Which biaxial strain in the (11-20) plane brings LiNbO2 (P6_3/mmc) to the target volume per atom?

We want the biaxial strain in the (11-20) plane that brings the volume per atom of LiNbO2 (P6_3/mmc) to 9.39 Å³, allowing 0.03 Å³ either way. Calculations with PBEsol in VASP 6.6.1 settle this. The settings we can compute are limited to -2, -1, 0, +1 and +2 %.

The starting point is +1 %, with a result of 9.56 Å³.

So far the result is too high. We know that stretching a crystal usually gives it more volume, and that points the search toward 0 %. The run with 0 % gave 9.40 Å³. With that, the result is within the tolerance and the search is done.